Which biaxial strain in the (010) plane gives Hf2NiCu (Amm2) a volume per atom of 16.646 Å³, within 0.010 Å³? Runs with PET-OMat-S in UPET 0.3.1 settle it. No setting other than -0.8, 0, +0.8 and +1.6 % can be run.

Starting point: +1.6 %, giving 16.828 Å³. So far the result is too high, and stretching a crystal usually gives it more volume. The search therefore moves to 0 % and obtains 16.644 Å³. That meets the target 16.646 Å³ within the tolerance. Search complete after two runs. Interpolation between runs puts the exact value of 16.646 Å³ at about +0.017 %.